The question is which of the 14 crystals that contain tin reaches a volume per atom of 11.546 Å³ within 0.700 Å³. Each candidate gets its own calculation with PET-MAD-S 1.6 in UPET. Known beforehand is the mean atomic mass of every candidate:

| candidate | mean atomic mass (u) |
|---|---|
| Ge3Sn (P6_3mc) | 84.1 |
| Ge3Sn2 (Cm) | 91.1 |
| HfSnO4 (P-4m2) | 60.2 |
| TiSn3O8 (Immm) | 44.3 |
| GaSn11 (Cm) | 114.6 |
| GeSn2Te2Se (P-3m1) | 107.4 |
| Mg2Sn (P-62m) | 55.8 |
| Ni2Cu3AgSn2 (Amm2) | 81.7 |
| GeSnTe2 (R-3m) | 111.6 |
| Si2Ge5Sn (P-42m) | 67.3 |
| SiGe4SnN8 (R3m) | 39.2 |
| Mg2TiSnO6 (R3) | 31.1 |
| Cu6SnSb (Pmm2) | 77.7 |
| ZnSnAs2 (P3m1) | 83.5 |

Earlier results for crystals that contain tin show that a higher mean atomic mass mostly goes with a larger volume per atom. This guides the choice among the candidates.

1. The search starts with Ge3Sn. The result is 26.141 Å³.
2. Since this exceeds the target, the search moves to a lower mean atomic mass. Mg2TiSnO6 has 31.1 u and gives 10.764 Å³.
3. Joining the last two results with a straight line gives a target mean atomic mass of about 33.8 u. Next is SiGe4SnN8, the closest left at 39.2 u. It gives 10.155 Å³.
4. The result for SiGe4SnN8 moved away from the target, against the rule of thumb. So the mean atomic mass is not all that counts. The search goes on. Because the last value is too low, the next candidate should have a higher mean atomic mass. TiSn3O8, at 44.3 u, is chosen and yields 11.683 Å³.

This crystal is the one sought. No further candidates need checking.